Among 9 films that contain indium, one with a surface energy of 0.655 J/m², within 0.020 J/m², is sought. Candidates are calculated one at a time with r2SCAN in the unnamed code.

Each candidate's mean nearest-neighbour distance is known from earlier calculations and appears in the following table.

| candidate | crystal structure | film | mean nearest-neighbour distance (Å) |
|---|---|---|---|
| In3P2N(11-20) | P3m1 | 3.9 Å | 2.277 |
| AlInO3(10-10) | P6_3/mmc | 5.6 Å | 1.888 |
| Sc3GaIn2N6(100) | C2/m | 14.5 Å | 2.142 |
| InB3Sb2P2(11-20) | R3m | 5.6 Å | 2.114 |
| Li2ScInO4(100) | I-4m2 | 10.6 Å | 2.106 |
| In5P3N2(11-20) | R3m | 7.8 Å | 2.278 |
| AlGa2In2P5(010) | Cm | 4.0 Å | 2.328 |
| In2AgAsSe2(100) | I-4m2 | 8.5 Å | 2.585 |
| In3AsP2(11-20) | P3m1 | 8.4 Å | 2.547 |

Earlier results for films that contain indium show that those with a larger mean nearest-neighbour distance mostly have a lower surface energy, and this guides the choice.

The first candidate is Sc3GaIn2N6(100), and its surface energy comes out as 2.037 J/m².

Too high, so the search moves to a larger mean nearest-neighbour distance. In2AgAsSe2(100), at 2.585 Å, gives 0.445 J/m².

The last two results, joined by a straight line, suggest a mean nearest-neighbour distance of about 2.527 Å. Among the remaining crystals, In3AsP2(11-20) at 2.547 Å is closest. It gives 0.643 J/m².

Its result matches the target of 0.655 J/m² within the tolerance, and the search stops after three runs.